## A wanted minimum direct gap and where to find it among crystals of four elements

In this example we search 12 crystals of four elements for a minimum direct gap of 3.110 eV, allowing 0.100 eV, and we calculate the minimum direct gap of one candidate at a time with r2SCAN in the unnamed code.

The table below gives the formation energy of every candidate, taken from earlier calculations.

```json
[
  {"candidate": "ScAlAsN", "structure": "P3m1", "formation energy (eV/atom)": -1.2235},
  {"candidate": "Zn3HgTeS3", "structure": "Cm", "formation energy (eV/atom)": -0.6331},
  {"candidate": "Sc2GaInO6", "structure": "P-6m2", "formation energy (eV/atom)": -2.8108},
  {"candidate": "CdHgSeS", "structure": "Pmm2", "formation energy (eV/atom)": -0.5087},
  {"candidate": "SrTi2PbO6", "structure": "P4mm", "formation energy (eV/atom)": -2.9923},
  {"candidate": "YSc2AlN4", "structure": "R3m", "formation energy (eV/atom)": -1.8165},
  {"candidate": "Mg2AlCuSe4", "structure": "I-42m", "formation energy (eV/atom)": -1.0952},
  {"candidate": "CsBa2AsBr2", "structure": "P-6m2", "formation energy (eV/atom)": -1.9097},
  {"candidate": "SrZrAl2O6", "structure": "R32", "formation energy (eV/atom)": -3.2916},
  {"candidate": "TiZn2GeO6", "structure": "R3", "formation energy (eV/atom)": -2.1659},
  {"candidate": "YScAl2O6", "structure": "I-42m", "formation energy (eV/atom)": -3.4954},
  {"candidate": "Al2Ga3SbP4", "structure": "R3m", "formation energy (eV/atom)": -0.4985}
]
```

Within crystals of four elements, earlier results show that a smaller minimum direct gap is mostly found together with a higher formation energy, and we let this guide the choice.

1. The first candidate is SrZrAl2O6, and the calculation gives a minimum direct gap of 4.061 eV.
2. This is too high, so a crystal with a higher formation energy is chosen next: Sc2GaInO6, with a formation energy of −2.8108 eV/atom. It gives 3.153 eV.

With this result inside the tolerance, we have found the crystal we were looking for.